# A crystal with a given maximum zone-centre phonon frequency without LO shift among crystals that contain barium

This section looks for a maximum zone-centre phonon frequency without LO shift of 698.53 cm⁻¹ among 13 crystals that contain barium, with a tolerance of 20.00 cm⁻¹. Calculations use PET-OMat-S in UPET 0.3.1 and are done one by one.

The candidates and their known mean atomic mass are listed here.

| candidate | structure | mean atomic mass (u) |
|---|---|---|
| BaMoB2O6 | R-3 | 35.09 |
| BaNiIr2 | R3m | 145.12 |
| Ba2SbAsS6 | Fm-3m | 66.37 |
| Ba2TiMoO6 | Fm-3m | 51.45 |
| BaNiCu2 | R3m | 80.78 |
| BaHfFe2O6 | R32 | 52.35 |
| Ba2TiMnSb4 | I-4m2 | 108.06 |
| Ba3SeS2 | P-3m1 | 92.51 |
| BaSrTa2O6 | P4/mmm | 68.28 |
| BaCoSeO | Cmcm | 72.81 |
| BaZrPt4 | F-43m | 168.15 |
| BaPbO3 | cubic perovskite | 78.51 |
| BaTiO3 | Amm2 | 46.64 |

Among crystals that contain barium, earlier results link a higher mean atomic mass to a lower maximum zone-centre phonon frequency without LO shift in most cases. We use this to choose. First candidate: Ba3SeS2. Result: 223.41 cm⁻¹. The result falls short of the target. We move to BaMoB2O6, with a lower mean atomic mass of 35.09 u, and get 1166.37 cm⁻¹. A straight line through the last two results puts the target at a mean atomic mass of about 63.58 u. Of those left, Ba2SbAsS6 is nearest, with 66.37 u. It gives 294.12 cm⁻¹. A linear estimate from the last two results gives a mean atomic mass of about 51.87 u. The closest remaining candidate is Ba2TiMoO6 (51.45 u), which gives 722.41 cm⁻¹. From a straight line through the last two points, the target lies near a mean atomic mass of 52.28 u. We take BaHfFe2O6, at 52.35 u, and get 686.51 cm⁻¹. The result for BaHfFe2O6, 686.51 cm⁻¹, lies within tolerance of the target. The search ends here.